# Biaxial strain in the (010) plane as a means to set the maximum zone-centre phonon frequency without LO shift of TaNbAl6 (Cmmm)

The aim here is to find the biaxial strain in the (010) plane that gives TaNbAl6 (Cmmm) a maximum zone-centre phonon frequency without LO shift of 409.57 cm⁻¹, within 2.00 cm⁻¹. All runs use PBEsol, in the unnamed plane-wave code. Runs are available only at -2.25, -1.5, -0.75 and 0 %.

A first run is made at 0 %. The result is 396.61 cm⁻¹. Too low a result at the end of the range leaves only one direction open. The first run gave such a result. The next run therefore uses −1.5 %. It yields 420.54 cm⁻¹. By a linear estimate from the last two runs, the target lies at about −0.81 %. The next run is at −0.75 %, the closest setting. It gives 408.43 cm⁻¹. The result is close enough to the target. The search took three runs.

The following table gives every run in this section, in the order in which it was carried out.

```
strain (%)  max. phonon at Γ, no LO shift (cm⁻¹)
0                                         396.61
−1.5                                      420.54
−0.75                                     408.43
```